A search was made for the pressure at which the Drude plasma energy of ZrB2 (P6/mmm) equals 4.41 eV to within 0.01 eV, using RPBE as implemented in VASP. Calculations are available only at 0, 2.5, 5 and 10 GPa, so the search is confined to these settings.

The search begins at 0 GPa, where the value is 4.38 eV.

With the first run placed at one end of the range of settings and its result too low, the remaining candidates all lay on one side, and the following run, at 2.5 GPa, gave 4.41 eV.

This lies within the tolerance, and the search ended there.